I tried to identify which of 12 crystals of three elements has a density matching 5.4 g/cm³ within 0.2 g/cm³. For this I ran LDA calculations in SIESTA 5.4.2, one candidate at a time.

Before calculating anything, I listed the known mean atomic mass of every candidate.

| candidate | mean atomic mass (u) |
|---|---|
| TaAsBr (P-6m2) | 111.9 |
| AlCuO2 (P6_3/mmc) | 30.6 |
| Mg5ZnO6 (P-6m2) | 23.6 |
| Nb2Se3S (P3m1) | 75.8 |
| Zr3CN2 (Immm) | 52.3 |
| Zr2AlSi2 (Immm) | 53.1 |
| Li2PdH4 (I4/mmm) | 17.8 |
| In2SeS (Pmn2_1) | 85.2 |
| MgCd6O7 (C2/m) | 57.9 |
| Ga3As2N (Cmc2_1) | 62.2 |
| W2TeS3 (Imm2) | 98.6 |
| VWN2 (P-3m1) | 65.7 |

Earlier results for crystals of three elements show that those with a higher mean atomic mass mostly have a higher density. I used this to guide my choice.

My first calculation was for Nb2Se3S, with a result of 6.1 g/cm³. This was too high, so I chose a crystal with a lower mean atomic mass next: Ga3As2N, whose mean atomic mass is 62.2 u. It gave 5.8 g/cm³. A linear estimate from the last two results pointed to a mean atomic mass of about 44.1 u. I picked Zr3CN2, with 52.3 u, as the closest remaining crystal and obtained 7.2 g/cm³. With Zr3CN2, the search moved away from the target instead of closer, so the mean atomic mass is not all that counts. I still went on with the search. To bring the result down, I went to AlCuO2, which has a lower mean atomic mass (30.6 u). Its result was 5.3 g/cm³. This crystal is the one I was looking for, so the search ended there.